A search over the pressure for a chosen minimum direct gap of PbTe (rock salt)

This search aims to find the pressure at which PbTe (rock salt) attains a minimum direct gap of 0.548 eV, to within 0.005 eV, using PBEsol calculations in Quantum ESPRESSO. Only the settings 0, 0.5, 1, 1.5 and 2 GPa were available for the calculations, and any answer must be drawn from them.

Starting at 0 GPa, the calculation returns 0.611 eV. With the first run at a limit of the range and its value too high, the search could move in one direction only. It turned next to 1 GPa, and the result was 0.560 eV. The previous step moved toward the target without reaching it, so we continue to 1.5 GPa, which yields 0.535 eV. Between 1 GPa and 1.5 GPa, two neighbouring settings, the result crosses 0.548 eV, but neither value is close enough to count. The best available is 1 GPa, which gives 0.560 eV. Interpolating linearly between the two suggests that the target would be met at about 1.24 GPa.